Of 11 crystals of space group I-42m, one was sought with a band gap of 3.599 eV, within 0.200 eV. The band gap was calculated candidate by candidate, using revTPSS in VASP. Structures used here came from an earlier relaxation with PBEsol.

Before the runs, the mean atomic mass of all candidates was available, as follows.

<table>
<tr><th>candidate</th><th>mean atomic mass (u)</th></tr>
<tr><td>In4SbP3</td><td>84</td></tr>
<tr><td>In4AsP3</td><td>78</td></tr>
<tr><td>SrCaPb2S6</td><td>73</td></tr>
<tr><td>Hf3TiO8</td><td>59</td></tr>
<tr><td>In4BiP3</td><td>95</td></tr>
<tr><td>HfAl2PbO6</td><td>54</td></tr>
<tr><td>Hf3SnO8</td><td>65</td></tr>
<tr><td>MnAg2SnS4</td><td>65</td></tr>
<tr><td>ZrHf3O8</td><td>63</td></tr>
<tr><td>LaYAl2O6</td><td>38</td></tr>
<tr><td>BaSrPb2S6</td><td>83</td></tr>
</table>

For crystals of space group I-42m, earlier results showed mean atomic mass and band gap moving in opposite directions: where the mean atomic mass was higher, the band gap was mostly smaller. The candidates were chosen accordingly.

1. First candidate: In4SbP3. Its band gap came out as 0.354 eV.
2. Result too low. Moved to a lower mean atomic mass with HfAl2PbO6 (54 u): 2.362 eV.
3. Since the value was too low, the next candidate needed a lower mean atomic mass. LaYAl2O6, at 38 u, was run and gave 3.674 eV.

That matched the target of 3.599 eV within the tolerance, and the search among crystals stopped here.